Finding the strain along [001] under uniaxial stress that gives SiC (zinc blende) the volume per atom I want

To find the strain along [001] under uniaxial stress at which SiC (zinc blende) has a volume per atom of 10.470 Å³ (within 0.004 Å³), I ran a series of non-SCC DFTB calculations with DFTB+. Only -1.5, -1, -0.5 and 0 % are available as settings for the runs.

The first run, at 0 %, gives 10.534 Å³. At this point the result is too high. We know that stretching a crystal usually gives it more volume, so the search moves to −1 %, and that run gives 10.473 Å³. This is close enough to the target of 10.470 Å³, and the search ends after two runs.